### Matching a wanted ionisation energy within films with (11-20) faces

I looked for a crystal among 13 films with (11-20) faces whose ionisation energy is 5.430 eV to within 0.070 eV, computing one at a time with LDA in SIESTA 5.4.2. The crystal structures used here were relaxed with PBE first.

Here are the candidates with their band gap, taken from earlier calculations:

| candidate | crystal structure | film | band gap (eV) |
|---|---|---|---|
| SiGe(11-20) | R-3m | 6.0 Å, H-capped | 1.37 |
| AlGaSbP(11-20) | R3m | 4.1 Å | 1.65 |
| MgZnO2(11-20) | R-3m | 6.1 Å | 1.06 |
| AlIn2AsP2(11-20) | P3m1 | 8.3 Å | 1.34 |
| InAlN2(11-20) | P3m1 | 6.7 Å | 1.16 |
| Zn2SeS(11-20) | – | 8 Å, S at the surface | 2.28 |
| In4AsP2N(11-20) | R3m | 6.1 Å | 0.47 |
| Ga3InSb4(11-20) | R3m | 4.5 Å | 1.02 |
| Cd2SeS(11-20) | P3m1 | 4.3 Å | 2.38 |
| SrTiNi2Sb2(11-20) | R3m | 4.3 Å | 0.38 |
| AlGaAsN(11-20) | R3m | 5.3 Å | 0.51 |
| AuGe2SbTe5(11-20) | P3m1 | 4.2 Å | 0.26 |
| AlGa2As3(11-20) | P3m1 | 10.2 Å | 0.83 |

Earlier results for films with (11-20) faces show that a larger band gap mostly goes with a higher ionisation energy, which guides the choice here.

First candidate AuGe2SbTe5(11-20), result 4.516 eV.

Fell short. Next, MgZnO2(11-20), whose band gap is larger at 1.06 eV, gives 5.069 eV.

By a linear estimate the target needs a band gap of about 1.58 eV. I ran AlGaSbP(11-20) (1.65 eV), the nearest remaining, and got 5.396 eV.

It matches 5.430 eV, which ends the search after three runs.